Target: a volume per atom of 8.1 Å³ within 0.1 Å³ for ZrH2 (I4/mmm). Variable: pressure. Calculations: PBEsol, Quantum ESPRESSO 7.5. Given: calculations can be carried out at 0, 5, 10 and 15 GPa and at no intermediate or further setting.

First run, at 0 GPa: 8.9 Å³.

The value is too high. Given that pressure lowers the volume per atom, the appropriate next setting is 10 GPa. The run with 10 GPa gives 8.4 Å³.

The last two runs, joined by a straight line, put the target near 16.0 GPa. Run at 15 GPa, the closest available: 8.1 Å³.

The target is 8.1 Å³, and this result is within the tolerance. Total: three runs.